# NiAs (NiAs type): biaxial strain in the (10-10) plane required for a specified Fermi velocity

This search looks for the biaxial strain in the (10-10) plane that brings the Fermi velocity of NiAs (NiAs type) to 5.546 ×10⁵ m/s, to within 0.008 ×10⁵ m/s, using PW91 calculations in GPAW 26.7.0. A prior relaxation with PBEsol provided the crystal structures for these calculations. The workflow accepts -1, 0, +1 and +2 % as settings and no others.

Starting at 0 %, the run returns 5.449 ×10⁵ m/s.
This is too low, and one run does not show which way to go. A second run at −1 % gives 5.386 ×10⁵ m/s.
A straight line through the last two runs reaches the target at about +1.5 %. The nearest available setting is +2 %, which gives 5.551 ×10⁵ m/s.
This is within the tolerance of the target, and the search ends after three runs.